The pressure at which the band gap of Se2C (rutile) reaches 2.468 eV, within 0.060 eV, is sought by calculations with HSE06+D3 in VASP. Only the settings 0, 1, 2, 3 and 4 GPa are available for runs.

The first run, at 0 GPa, gives 3.263 eV. 2 GPa was chosen next and gave 2.448 eV. It was selected because the first run, made at an extreme setting, gave a value that was too high, which leaves only the settings on one side. The result is close enough to 2.468 eV, so the search is ended. In total, two runs were made.